## Finding the biaxial strain in the (001) plane that gives NiPdSiGe (Pmc2_1) a chosen mean nearest-neighbour distance

Calculations with PBE in VASP are used to find out at which biaxial strain in the (001) plane the mean nearest-neighbour distance of NiPdSiGe (Pmc2_1) equals 2.381 Å, within 0.001 Å. Only the following settings are available for runs: -1, 0, +1 and +2 %.

The first run, at -1 %, gives 2.370 Å. At this stage the value is too low. Physics helps with the next step: stretching a crystal usually moves its atoms apart. We therefore choose 0 %, which gives 2.377 Å. Drawing a straight line through the last two results, we expect the target near +0.6 %. We run at +1 %, the closest setting available, and obtain 2.381 Å. The value falls within the tolerance, so no further runs are needed. In all, the search took three runs.